At which share of Al replaced by In does the mean nearest-neighbour distance of AlN (wurtzite) come to 1.9221 Å, within 0.0080 Å? The search answers this with PET-OMat-S calculations in UPET. Calculations are available only at 0, 25, 50, 75 and 100 %.

The search starts at 25 %. The result is 1.9401 Å. This is above the target. A second point is needed to see the trend. At 50 % the value is 1.9736 Å. A linear estimate from the last two runs puts the target near 12 %. The closest setting that can be used is 0 %. The run there gives 1.9019 Å. 0 % and 25 % are neighbouring settings. The target of 1.9221 Å lies between their results. Neither result is within the tolerance. The closer one is 25 %, with 1.9401 Å. A straight line between the two results reaches the target at about 13 %.